A wanted maximum gap near the Fermi level among cadmium-doped crystals

The search covers 12 cadmium-doped crystals. Goal: a maximum gap near the Fermi level of 5.14 eV, within 0.20 eV. Each candidate is run separately with r2SCAN in the unnamed plane-wave code.

Candidates and their distance to the site's neighbours, from earlier calculations:

```json
[
  {"candidate": "GaInF6", "crystal structure": "R-3", "defect": "Cd-doped, cell of 32 atoms", "mean distance to neighbours (Å)": 2.146},
  {"candidate": "NaSrIn3P4", "crystal structure": "P-43m", "defect": "Cd-doped, cell of 36 atoms", "mean distance to neighbours (Å)": 2.539},
  {"candidate": "InAgO2", "crystal structure": "R-3m", "defect": "Cd-doped, cell of 28 atoms", "mean distance to neighbours (Å)": 2.294},
  {"candidate": "MgInAg2F7", "crystal structure": "Imma", "defect": "Cd-doped, cell of 44 atoms", "mean distance to neighbours (Å)": 2.236},
  {"candidate": "MgZn3Hg2S6", "crystal structure": "Cm", "defect": "Cd-doped, cell of 24 atoms", "mean distance to neighbours (Å)": 2.512},
  {"candidate": "AlAgSe2", "crystal structure": "I2_12_12_1", "defect": "Cd-doped, −1.5% biaxial strain in the (100) plane, cell of 32 atoms", "mean distance to neighbours (Å)": 2.730},
  {"candidate": "KZn2BBr2O3", "crystal structure": "R32", "defect": "Cd-doped, cell of 63 atoms", "mean distance to neighbours (Å)": 2.167},
  {"candidate": "GaAlP2", "crystal structure": "P3m1", "defect": "Cd-doped, cell of 36 atoms", "mean distance to neighbours (Å)": 2.509},
  {"candidate": "ScAlIn2N4", "crystal structure": "P2/m", "defect": "Cd-doped, −1% biaxial strain in the (001) plane, cell of 32 atoms", "mean distance to neighbours (Å)": 2.321},
  {"candidate": "AlIn3N4", "crystal structure": "P-43m", "defect": "Cd-doped, cell of 32 atoms", "mean distance to neighbours (Å)": 2.243},
  {"candidate": "AlBiO3", "crystal structure": "R3c", "defect": "Cd-doped, cell of 40 atoms", "mean distance to neighbours (Å)": 2.407},
  {"candidate": "HfO2", "crystal structure": "P2_1/c", "defect": "Cd-doped, cell of 24 atoms", "mean distance to neighbours (Å)": 2.276}
]
```

Among cadmium-doped crystals, those with a larger distance to the site's neighbours mostly have a smaller maximum gap near the Fermi level, according to earlier results. The choice follows that.

Cd-doped AlIn3N4 comes first, with a maximum gap near the Fermi level of 0.53 eV.

Below target, so Cd-doped GaInF6 is chosen for its smaller distance to the site's neighbours of 2.146 Å. It yields 5.01 eV.

With this result, the crystal sought is identified.